One candidate at a time, PET-OMAD-S calculations in UPET 0.3.1 give the mean nearest-neighbour distance of 8 crystals of space group P4/nmm that contain cadmium, until one reaches 2.75 Å within 0.02 Å. The table below gives the known mean atomic mass for every candidate.

```json
[
  {"candidate": "LiAl2Cd2", "mean atomic mass (u)": 57.1},
  {"candidate": "HfCd", "mean atomic mass (u)": 145.4},
  {"candidate": "CsCdSb", "mean atomic mass (u)": 122.4},
  {"candidate": "RbCdSb", "mean atomic mass (u)": 106.5},
  {"candidate": "LiBe2CdGe", "mean atomic mass (u)": 42.0},
  {"candidate": "KCdSb", "mean atomic mass (u)": 91.1},
  {"candidate": "NaCdSb", "mean atomic mass (u)": 85.7},
  {"candidate": "SrGa2CdPd", "mean atomic mass (u)": 89.2}
]
```

In crystals of space group P4/nmm that contain cadmium, the mean nearest-neighbour distance is mostly larger when the mean atomic mass is higher, as earlier results show. The search uses this trend to pick candidates.

Calculation of HfCd comes first and gives 3.04 Å.

With the value too high, RbCdSb follows, with a lower mean atomic mass of 106.5 u. It yields 3.18 Å.

Contrary to the rule of thumb, RbCdSb lies further from the target, which shows that mean atomic mass alone does not decide. The search goes on. Since the value is above the target, a crystal with a lower mean atomic mass is chosen next. This is LiAl2Cd2, at 57.1 u, and it gives 2.76 Å.

The result is close enough to the target, and the search stops at this crystal.